The aim is to find, among 9 films that contain strontium, a crystal whose work function is 3.318 eV within 0.070 eV. Each candidate is calculated in turn with PBE in GPAW 26.7.0. For each candidate, the mean nearest-neighbour distance has been calculated before. These values are summarised in the table that follows.

| candidate | crystal structure | film | mean nearest-neighbour distance (Å) |
|---|---|---|---|
| SrNi2As2(101) | I4/mmm | 11.6 Å | 2.492 |
| SrCa(110) | P4/mmm | 14.4 Å | 4.015 |
| SrFe2BiAs(101) | – | 8 Å, Bi at the surface | 2.569 |
| SrPd2As2(100) | P4/nmm | 9.0 Å | 2.655 |
| Sr3Ca(111) | Cu3Au type | 6.8 Å | 3.961 |
| SrB6(110) | Pm-3m | 8.9 Å | 1.875 |
| SrSi(001) | Cmcm | 10.1 Å | 2.836 |
| SrNi2Ge2(100) | I4/mmm | 8.4 Å | 2.489 |
| Sr6CaY(111) | – | 14 Å, Y at the surface | 3.969 |

We rely on a trend found in earlier results for films that contain strontium. A larger mean nearest-neighbour distance there mostly comes with a smaller work function. This trend informs which candidate to try.

The first candidate is SrFe2BiAs(101), with a work function of 4.199 eV.

This result is too high, so the next candidate should have a larger mean nearest-neighbour distance. It is SrSi(001), with a mean nearest-neighbour distance of 2.836 Å, and gives 2.893 eV.

A linear estimate from the last two results places the target near a mean nearest-neighbour distance of 2.749 Å. The closest remaining candidate is SrPd2As2(100), at 2.655 Å, which gives 3.948 eV.

The search ended without a match after three runs. Based on the results so far and the search rule, the sought crystal should have a mean nearest-neighbour distance between 2.655 Å and 2.836 Å. None of the untried candidates falls in this range. The closest result was that of SrSi(001), with 2.893 eV.